Screening crystals of space group I4_1/a for a given formation energy

To find which of 12 crystals of space group I4_1/a has a formation energy of −3.0896 eV/atom within 0.0900 eV/atom, we run HSE06 calculations in the unnamed plane-wave code, one candidate at a time.

For reference, the following table lists the mean nearest-neighbour distance of each candidate, taken from earlier calculations.

```
candidate  mean nearest-neighbour distance (Å)
LaVO4                                    1.840
BiVO4                                    1.830
CdWS4                                    2.252
SrWS4                                    2.339
BaMoO4                                   1.927
NbBiO4                                   1.955
ScVO4                                    1.792
CaWO4                                    1.893
YVO4                                     1.816
LuSbO4                                   1.955
CaWS4                                    2.317
LuNbO4                                   1.935
```

For crystals of space group I4_1/a, a larger mean nearest-neighbour distance has mostly gone along with a higher formation energy in earlier results. That trend guides which candidate to try.

1. Our first calculation, for LuSbO4, yields −2.3770 eV/atom.
2. With the result above the target, we try YVO4, whose mean nearest-neighbour distance of 1.816 Å is smaller. Its result is −3.1223 eV/atom.

So this crystal is the one sought, found in two runs.